This page records a search for the biaxial strain in the (0001) plane that brings the maximum zone-centre phonon frequency without LO shift of WMoSe4 (P-6m2) to 341.16 cm⁻¹ (tolerance 0.60 cm⁻¹), using PBE+D3(BJ) in VASP 6.6.1. The only settings available for runs are 0, +1.2, +2.4 and +3.6 %.

Starting at +1.2 %, I get 345.23 cm⁻¹. The result is too high. I made a second run at +2.4 % to find the direction, and it gives 341.44 cm⁻¹. This lies within the tolerance, which ends the search after two runs.